# Crystals of space group I-4m2 that contain selenium with a prescribed elastic constant C12

Problem: which of 10 crystals of space group I-4m2 that contain selenium has an elastic constant C12 of 23.01 GPa, within 0.30 GPa? The elastic constant C12 is calculated with PBE in VASP 6.6.1, one candidate at a time. Previous calculations provide the formation energy of all candidates. They are collected in the following table.

```json
[
  {"candidate": "Zn4BeSe5", "formation energy (eV/atom)": -0.704},
  {"candidate": "Zn2HgTe2Se", "formation energy (eV/atom)": -0.403},
  {"candidate": "ScSnSe2I", "formation energy (eV/atom)": -0.900},
  {"candidate": "Cd3Se2S", "formation energy (eV/atom)": -0.621},
  {"candidate": "Cd3Hg2Te4Se", "formation energy (eV/atom)": -0.360},
  {"candidate": "Cd5TeSe4", "formation energy (eV/atom)": -0.582},
  {"candidate": "Mg3Se2S", "formation energy (eV/atom)": -1.303},
  {"candidate": "Mg5Se3S2", "formation energy (eV/atom)": -1.313},
  {"candidate": "Cd5Te2SeS2", "formation energy (eV/atom)": -0.536},
  {"candidate": "Hg5Te3Se2", "formation energy (eV/atom)": -0.168}
]
```

For crystals of space group I-4m2 that contain selenium, earlier results indicate that the elastic constant C12 is mostly lower where the formation energy is higher. The choice of candidates follows this trend.

1. Hg5Te3Se2 is calculated first and gives 20.44 GPa.
2. Too low. Next is a crystal with a lower formation energy, namely Zn2HgTe2Se (−0.403 eV/atom), which gives 21.75 GPa.
3. From the last two results, a straight line places the target near a formation energy of −0.629 eV/atom. Nearest among those left: Cd3Se2S (−0.621 eV/atom). Result: 28.04 GPa.
4. To lower the result, Cd5Te2SeS2 is taken next, with a higher formation energy of −0.536 eV/atom. It gives 25.64 GPa.

After four runs, the search stops here. The rule and the results so far place the formation energy of the wanted crystal between −0.536 eV/atom and −0.403 eV/atom. No untried candidate has a formation energy in that range. The closest value came from Zn2HgTe2Se, with 21.75 GPa.